Lattice parameter c of TiO2 (I4_1/amd) as a function of pressure

To find the pressure that gives TiO2 (I4_1/amd) a lattice parameter c of 9.119 Å (within 0.020 Å), we ran a series of PBEsol calculations in VASP. For this question, the choice is limited to 0, 3, 6, 9 and 12 GPa, since those are the only settings at which runs are possible.

At 0 GPa, the result is 9.564 Å. At this point the result is too high. It is known that pressure usually shortens the lattice parameters. Following that, the next run uses 6 GPa, and the value there is 9.335 Å. The last two runs suggest, by a straight line, a setting of about 11.7 GPa. At 12 GPa, the closest available, the result is 9.106 Å. That meets the target within the tolerance, which ends the search after three runs.